## Pressure as a means of setting the change in volume per atom of Zr2HfGeO8 (P-4m2)

The question taken up next concerns Zr2HfGeO8 (P-4m2): which pressure gives it a change in volume per atom of -4.01 %, to within 0.20 %? It is settled by calculations with PBEsol in VASP 6.6.1. Calculations are available at 4, 8, 12 and 16 GPa and at no other settings.

The search opens with a run at 16 GPa, which gives -7.06 %. Too low a value from the first run, made at the end of the available range, leaves only one direction open. The next run therefore uses 12 GPa and gives -5.58 %. Fitting a straight line to the last two runs gives an estimate of about 7.8 GPa for the target. With 8 GPa as the nearest available setting, the result is -3.94 %. This lies within the tolerance of the target, and the search ends after three runs.